Using PBE in ABINIT, we will calculate the density of 15 crystals of space group R32 that contain oxygen one by one until we find one at 5.00 g/cm³, allowing a deviation of 0.20 g/cm³.

To guide the choice, the table below gives the known mean atomic mass for every candidate.

| candidate | mean atomic mass (u) |
|---|---|
| MgSnO3 | 38 |
| KBe2BO3F2 | 17 |
| BaAl2B2O7 | 27 |
| BaSc2B2O7 | 30 |
| AlGaO3 | 29 |
| LaYAl2O6 | 38 |
| Ga3InB4O12 | 28 |
| YGa3B4O12 | 27 |
| MgGeO3 | 29 |
| AlInO3 | 38 |
| ScInO3 | 42 |
| GaInO3 | 47 |
| Al3GaO6 | 25 |
| LuYAl2O6 | 41 |
| YScAl2O6 | 28 |

Here a trend helps: among crystals of space group R32 that contain oxygen, a higher mean atomic mass mostly goes with a higher density, according to earlier results. This guides which candidate to try next.

To start, we calculate Ga3InB4O12 and obtain 4.77 g/cm³.

This is too low, so a crystal with a higher mean atomic mass is taken next: AlGaO3, with 29 u. It gives 5.10 g/cm³.

That does it: AlGaO3 gives 5.10 g/cm³, within range of 5.00 g/cm³, after two runs.